Target: a minimum optical phonon frequency of 106.4 cm⁻¹, within 3.0 cm⁻¹, among 10 crystals of four elements. Each candidate is calculated with PBEsol in the unnamed plane-wave code, one after the other.

For each candidate, the bulk modulus is already known from earlier calculations:

| candidate | bulk modulus (GPa) |
|---|---|
| AlB2AsP2 (P3m1) | 108.3 |
| TaAlCuAg (P4mm) | 156.2 |
| MgSiAsP (I2_12_12_1) | 68.3 |
| AlCuWMo (F-43m) | 208.8 |
| CdAu2GeTe4 (I-42m) | 52.4 |
| AlGa5As5P (P3m1) | 72.0 |
| Al3NiCuPt (Amm2) | 156.9 |
| ScPSe2S2 (C2) | 27.6 |
| Sc2Al4FeGe2 (I4/mmm) | 101.5 |
| LaSc2RuO6 (R3) | 159.3 |

Among crystals of four elements, a higher bulk modulus mostly goes with a higher minimum optical phonon frequency, according to earlier results. This guides the choice of candidates.

Calculation of AlB2AsP2 comes first and gives 74.7 cm⁻¹.

With the value too low, Al3NiCuPt follows, with a higher bulk modulus of 156.9 GPa. It yields 106.5 cm⁻¹.

The value meets the target 106.4 cm⁻¹ within the tolerance, so this crystal is the result of the search.